This record asks which of 10 crystals of space group R-3m has a minimum optical phonon frequency of 107.4 cm⁻¹, to within 2.0 cm⁻¹. The minimum optical phonon frequency is calculated for one candidate at a time with MACE-MPA-0 in MACE 0.3.16.

Previous calculations supply the volume per atom of each candidate, shown in the table that follows.

| candidate | volume per atom (Å³) |
|---|---|
| MgPbS2 | 22.4 |
| Ni3Pd | 12.2 |
| Fe2Co4SiPb | 12.7 |
| SiGe5N8 | 9.9 |
| CaLu2ZrCu4 | 19.8 |
| NaInS2 | 21.5 |
| GaInN2 | 11.3 |
| AgMo | 16.5 |
| Li4GaIn2As | 17.9 |
| SrCeH6 | 10.4 |

Earlier results for crystals of space group R-3m show that those with a larger volume per atom mostly have a lower minimum optical phonon frequency, and this guided the choice of candidates.

1. Li4GaIn2As is calculated first and gives 35.6 cm⁻¹.
2. Too low. Moving to a smaller volume per atom, the search takes SiGe5N8, at 9.9 Å³, which returns 158.2 cm⁻¹.
3. Draw a straight line through the last two results. It reaches the target near a volume per atom of 13.2 Å³. The closest remaining candidate is Fe2Co4SiPb (12.7 Å³), and it gives 107.9 cm⁻¹.

This crystal meets the target within the tolerance, and the search finished after three runs.